Finding the strain along [001] under uniaxial stress that gives TiAg (P4/nmm) a chosen density of states near the Fermi level

At which strain along [001] under uniaxial stress does the density of states near the Fermi level of TiAg (P4/nmm) come to 0.437 states/eV per atom, within 0.006 states/eV per atom? Calculations with LDA in SIESTA answer this. Runs are available only at the following settings: -1.5, -0.75, 0, +0.75 and +1.5 %.

At 0 %, the starting point, the result is 0.468 states/eV per atom. The value is above the target, and a single run cannot tell the direction. A second run at +1.5 % gives 0.532 states/eV per atom. Drawing a straight line through the last two results puts the target near −0.73 %. The closest setting on offer is −0.75 %, and it gives 0.441 states/eV per atom. That falls within the tolerance, which completes the search in three runs.

Each run described above appears in the table below, in the order in which it was carried out.

```
strain (%)  DOS within 0.2 eV of the Fermi level (states/eV per atom)
0                                                               0.468
1.5                                                             0.532
−0.75                                                           0.441
```